**Screening crystals that contain aluminium by density**

Among 8 crystals that contain aluminium, we look for a density of 2.755 g/cm³ with a tolerance of 0.100 g/cm³. The density of each candidate is calculated with r2SCAN+SOC in the unnamed plane-wave code, one at a time. The table below lists the mean atomic mass of each candidate, which is already known.

\begin{tabular}{lrr}
\hline
candidate & structure & mean atomic mass (u) \\
\hline
Al3GaP4 & P-43m & 34.3 \\
AlGaBi2 & P3m1 & 128.7 \\
YAl2 & cubic Laves & 47.6 \\
NbAlC & P4/nmm & 44.0 \\
AlNi & CsCl type & 42.8 \\
Hf3Al3C5 & P6\_3/mmc & 61.5 \\
TiAl2Ru & F-43m & 50.7 \\
AlIn3Se4 & Pm-3m & 85.9 \\
\hline
\end{tabular}

To decide which candidate to try, we use what is known about crystals that contain aluminium. Earlier results show that those with a higher mean atomic mass mostly have a higher density. The first calculation is for TiAl2Ru and gives 5.887 g/cm³. Too high. Following the rule of thumb, we pick Al3GaP4, with a lower mean atomic mass of 34.3 u. The result is 2.781 g/cm³. This result is within the tolerance, so this is the crystal being sought.